Among 11 crystals of space group Pm, one with a longitudinal speed of sound of 4.427 km/s, within 0.100 km/s, is sought. Calculations use PET-OMat-S in UPET 0.3.1, for one candidate at a time. The mean atomic mass of each candidate is already known. The table lists it.

| candidate | mean atomic mass (u) |
|---|---|
| CoPtSiGe | 88.7 |
| TaCo3Ni3Mo | 78.7 |
| Y4AlGaSb6 | 98.6 |
| Pt2Ru2Si3Ge | 93.6 |
| TaNbN2 | 75.5 |
| Ge5SnN8 | 42.4 |
| VPt7Si5Ge3 | 110.9 |
| ScNbNi2 | 63.8 |
| ZnHg5Se5S | 124.6 |
| CoNi2PtGe4 | 82.7 |
| Ti2PdIrSi4 | 63.3 |

In earlier results for crystals of space group Pm, the mean atomic mass and the longitudinal speed of sound mostly move in opposite directions. A higher mean atomic mass thus points to a lower longitudinal speed of sound. This guides the choice.

The search begins with TaNbN2, which gives a longitudinal speed of sound of 6.943 km/s. This is too high. So a crystal with a higher mean atomic mass is next: ZnHg5Se5S, with a mean atomic mass of 124.6 u. It gives 2.995 km/s. The last two results suggest, on a straight line, a mean atomic mass of about 106.8 u. So VPt7Si5Ge3 comes next, with 110.9 u. It gives 4.412 km/s. This is the crystal that was sought.